Ge2SeS (Pmn2_1): setting the effective hole mass by biaxial strain in the (010) plane

For Ge2SeS (Pmn2_1), the question is which biaxial strain in the (010) plane gives an effective hole mass of 0.339 mₑ, to within 0.006 mₑ. It is answered with rev-vdW-DF2 calculations in VASP. The choice of setting is confined to -0.8, 0, +0.8 and +1.6 %.

Starting at -0.8 % gives 0.276 mₑ.

The first run used a setting at one end of the available range, and its value was too low. Only settings on one side therefore remain, and the next is 0 %, which gives 0.305 mₑ.

A straight line through the last two runs reaches the target at about +0.94 %. The nearest available setting is +0.8 %, which gives 0.341 mₑ.

The result is close enough to the target, and no further runs are needed.